The aim of this series of runs is to find the biaxial strain in the (100) plane at which the mean nearest-neighbour distance of Si10GeSn (Cm) reaches 2.3853 Å, within 0.0020 Å. Each run is a PBE calculation in Quantum ESPRESSO. Calculations in this data set can be run only at -3, -2, -1 and 0 %, and no intermediate settings are available.

A first calculation at −1 % returns 2.3706 Å. The result up to here was too low. Given that stretching a crystal usually moves its atoms apart, the appropriate next setting was 0 %, and it gave 2.3860 Å. This is within the tolerance of the target, so the search ended here after two runs. Between the runs, exactly 2.3853 Å would correspond to about −0.05 %, as estimated by interpolation.